Which of 11 crystals of space group I4mm has a mean nearest-neighbour distance of 2.12 Å, within 0.03 Å? To answer this, the mean nearest-neighbour distance was calculated one candidate at a time using r2SCAN in the unnamed plane-wave code.

The table below lists the known mean atomic mass of all the candidates.

| candidate | mean atomic mass (u) |
|---|---|
| SrZnOsO4 | 58.2 |
| TaNbMo | 123.3 |
| BaCaHf2O6 | 63.0 |
| BaTa2Al2Pb3O12 | 68.3 |
| MnAlRe | 89.4 |
| HfTiVN3 | 53.2 |
| Rb2SiI5Br | 101.5 |
| K2SiI5Br | 91.2 |
| LiLaSi3 | 46.0 |
| Cs2SiI5Br | 112.0 |
| LaGaNi2Si | 70.8 |

Previous results for crystals of space group I4mm reveal a tendency for a higher mean atomic mass to accompany a larger mean nearest-neighbour distance, and the candidates were chosen with this in mind.

The first candidate is Cs2SiI5Br, whose mean nearest-neighbour distance comes out as 2.94 Å. This is too high, so the next candidate should have a lower mean atomic mass: HfTiVN3, with a mean atomic mass of 53.2 u, which gives 2.07 Å. Drawing a straight line through the last two results, the target would be reached at a mean atomic mass of about 56.6 u, so the nearest remaining candidate, SrZnOsO4 (58.2 u), was calculated next and gives 1.98 Å. Contrary to the rule of thumb, the result for SrZnOsO4 went away from the target, showing that the mean atomic mass is not all that counts, and so the search carries on. Because the last result is too low, BaTa2Al2Pb3O12 was taken next, as its mean atomic mass of 68.3 u is higher, and the calculation gives 2.10 Å. Since this result lies within the tolerance, this crystal is the one being looked for, and the search was complete after four runs.